This search asks which strain along [111] under uniaxial stress gives GaAs (zinc blende) a minimum direct gap of 0.61 eV, with a tolerance of 0.02 eV. The answer comes from a series of calculations with r2SCAN in VASP 6.6.1. Only 0, +1.2, +2.4 and +3.6 % are available as settings for the runs, and any answer must be chosen from among them.

At 0 %, the starting point of the search, the result is 0.94 eV. Since the first run sat at the edge of the available settings and its value was too high, all remaining candidates lie on one side. Of these, +2.4 % comes next, and it gives 0.72 eV. From a linear estimate based on the latest two runs, the target should be reached at about +3.6 %. We choose +3.6 % as the nearest setting and obtain 0.60 eV. This is close enough to 0.61 eV to count as a match, so no further runs are needed. In total we made three runs.